Among 10 crystals of four elements, we look for one whose bulk modulus equals 71.4 GPa, within 7.0 GPa, calculating one candidate after another with MACE-MPA-0+D3(BJ) in MACE 0.3.16.

From earlier calculations, the volume per atom of every candidate is already known:

```
candidate           volume per atom (Å³)
ZnAl2SnO6 (P-3m1)                   11.2
Sc4AlInN6 (C2/m)                    10.9
ScTaSi2O8 (I-4m2)                   10.6
LaYGeI2 (R3m)                       33.9
Zn3Hg3Te5Se (P3m1)                  30.9
Li2CdSiO4 (C222_1)                  11.8
AlGa5SbAs5 (P2)                     23.7
In7BAs2P6 (Pm)                      24.5
Ca6Si2SO (C2/m)                     23.5
Na2ZnSnO4 (P1)                      11.6
```

Earlier results for crystals of four elements show that those with a larger volume per atom mostly have a lower bulk modulus. This guides the choice of the next candidate.

1. We start with Zn3Hg3Te5Se, which gives 46.7 GPa.
2. Too low, so we turn to In7BAs2P6, whose volume per atom of 24.5 Å³ is smaller. It gives 71.0 GPa.

With this result, the crystal matches the target, and the search finishes.